**Search over biaxial strain in the (0001) plane for the target band gap of LaCl3 (P6_3/m)**

At which biaxial strain in the (0001) plane does the band gap of LaCl3 (P6_3/m) reach 5.815 eV, within 0.010 eV? We answer this with HSE06 calculations in PySCF. A relaxation with PBEsol precedes these calculations and supplies the crystal structures. Only the settings -4.5, -3, -1.5 and 0 % are available for runs.

The first run, at -4.5 %, gives 6.000 eV. The first run uses a setting at the end of the available range and gives a value that is too high. Only settings on one side remain, so the next run uses -3 %, which gives 5.911 eV. A straight line through the two latest results meets the target near -1.4 %, so the next run uses -1.5 % and returns 5.814 eV. The run at -1.5 % gives 5.814 eV, which meets the target of 5.815 eV. The search takes three runs.